Question: which of the 12 crystals that contain cadmium reaches an elastic constant C11 of 110 GPa, within 6 GPa? It is answered by calculating one candidate at a time with PBEsol in VASP. For each candidate, earlier calculations provide the formation energy:

| candidate | structure | formation energy (eV/atom) |
|---|---|---|
| MgZn2CdO4 | R3m | -1.6387 |
| Cd2HgS3 | P3m1 | -0.4703 |
| Al3Cd | P-6m2 | 0.0632 |
| Zn3CdS4 | P3m1 | -0.7417 |
| Cd3Pd | Cu3Au type | -0.2238 |
| Cd2TeSe | R3m | -0.4519 |
| Zn2CdHgS4 | P3m1 | -0.5697 |
| Sc4ZnCdO8 | F-43m | -2.9540 |
| Zn3Cd3SeS5 | P3m1 | -0.6699 |
| MgZn4CdO6 | P3m1 | -1.5917 |
| Cd4SeS3 | P-43m | -0.6001 |
| CdCoO2 | P4/mmm | -0.6230 |

Since earlier results for crystals that contain cadmium mostly pair a higher formation energy with a lower elastic constant C11, this trend directs the search.

The first candidate is Cd2HgS3, with an elastic constant C11 of 90 GPa. Since the value is too low, the search moves to a lower formation energy. The choice is Zn3CdS4 (-0.7417 eV/atom), which gives 108 GPa. Here the crystal meets the target of 110 GPa, and no further candidates need checking.